Finding the biaxial strain in the (001) plane that gives In6Sn (C2/m) a wanted strain normal to the plane

The aim is to find the biaxial strain in the (001) plane at which In6Sn (C2/m) has a strain normal to the plane of -0.5 %, to within 0.1 %. Runs are made with PBEsol in VASP 6.6.1. The available settings are -1.5, -0.75, +0.75 and +1.5 %. Runs at other values are not possible.

At -0.75 % the result is 0.5 %. Current value: too high. Because a crystal that is stretched in a plane usually gets thinner across it, the search moves toward +0.75 %. Result: -0.5 %. This is within the tolerance, so the search stops here.